# Searching crystals that contain selenium for a given minimum direct gap

Which of 11 crystals that contain selenium has a minimum direct gap of 1.9 eV, within 0.1 eV? I calculate the minimum direct gap with revPBE in GPAW, one candidate at a time. The geometries were fixed in advance by a relaxation with PBEsol, and these calculations used them as they were. The mean atomic mass of each candidate is already known and is listed below.

\begin{tabular}{lrr}
\hline
candidate & structure & mean atomic mass (u) \\
\hline
ScTlSe2 & R-3m & 102 \\
NaY3TeSeS3 & P-6 & 66 \\
Zn3TeSeS & P3m1 & 72 \\
CdPbSeS & R3m & 108 \\
LiY3TeSeS3 & P-6 & 64 \\
KY3TeSeS3 & P-6 & 68 \\
Bi2SeO2 & I4/mmm & 106 \\
PbSe & rock salt & 143 \\
CsRb3Se6 & Cm & 86 \\
RbHfCu3Se4 & P-43m & 86 \\
Y3AgTeSeS3 & P-6 & 75 \\
\hline
\end{tabular}

Within crystals that contain selenium, the earlier data show that a higher mean atomic mass usually means a smaller minimum direct gap. This guides which crystal I look at next.

1. For PbSe, the first crystal I calculate, the result is 0.4 eV.
2. The value falls short of the target, so I move to Y3AgTeSeS3, whose mean atomic mass of 75 u is lower. The calculation gives 2.0 eV.

This crystal meets the requirement, so no further candidates need to be checked.